Among 12 crystals that contain sulfur, we look for a maximum zone-centre phonon frequency without LO shift of 314 cm⁻¹, to within 20 cm⁻¹, running MACE-MPA-0 in MACE for one candidate after another. Each candidate's volume per atom, known from earlier calculations, is shown in the table.

| candidate | structure | volume per atom (Å³) |
|---|---|---|
| Li4CS6O | P31m | 16.748 |
| LuTiSO2 | P4/mmm | 14.322 |
| Sc2PbB2S7 | R32 | 29.456 |
| SnPbTeS | Pmm2 | 31.782 |
| BaCaSO | Cmcm | 23.810 |
| Mg4Se3S | R3m | 26.166 |
| CdPb3Te2S2 | P4/mmm | 30.245 |
| As2TeS2 | I4_1md | 28.688 |
| SrGeS3 | R32 | 24.152 |
| Mg6CdS7 | R-3m | 18.208 |
| La2AlGaS6 | P4/mmm | 20.782 |
| SrTiSnPbS6 | F-43m | 23.271 |

Among crystals that contain sulfur, earlier results show that a larger volume per atom mostly goes with a lower maximum zone-centre phonon frequency without LO shift, and the choice follows this.

For Mg4Se3S, the first candidate, the maximum zone-centre phonon frequency without LO shift is 362 cm⁻¹. With the value too high, As2TeS2 is tried next for its larger volume per atom of 28.688 Å³. Result: 316 cm⁻¹. As2TeS2 meets the target of 314 cm⁻¹ with 316 cm⁻¹, after two runs.